A screen of crystals of two elements for a given minimum direct gap

We look for a minimum direct gap of 1.51 eV, within 0.20 eV, among 14 crystals of two elements. Each candidate is calculated separately. The method is SCAN, the program VASP. The atomic positions and cells had been relaxed with r2SCAN before these runs.

Each candidate's mean atomic mass is known in advance. It is listed below.

| candidate | structure | mean atomic mass (u) |
|---|---|---|
| HfS2 | Fd-3m | 80.9 |
| FeSe2 | Pnnm | 71.3 |
| ZnS | wurtzite | 48.7 |
| ZrO2 | C2/m | 41.1 |
| In2O3 | Pbcn | 55.5 |
| HfO2 | Pca2_1 | 70.2 |
| HfO2 | P2_1/c | 70.2 |
| SiO2 | I4/mmm | 20.0 |
| Si5Sn3 | P-43m | 62.1 |
| HfO2 | rutile | 70.2 |
| TlI | CsCl type | 165.6 |
| SiC | zinc blende | 20.0 |
| PbSe | rock salt | 143.1 |
| TiO2 | I4_1/amd | 26.6 |

The mean atomic mass helps us here. In earlier results for crystals of two elements, crystals with a higher mean atomic mass mostly had a smaller minimum direct gap. The first candidate is TiO2. Its minimum direct gap comes out as 2.81 eV. The value is above the target. Next comes In2O3, whose mean atomic mass is higher at 55.5 u. The result is 1.45 eV. This is the crystal we want. It took two runs to find it.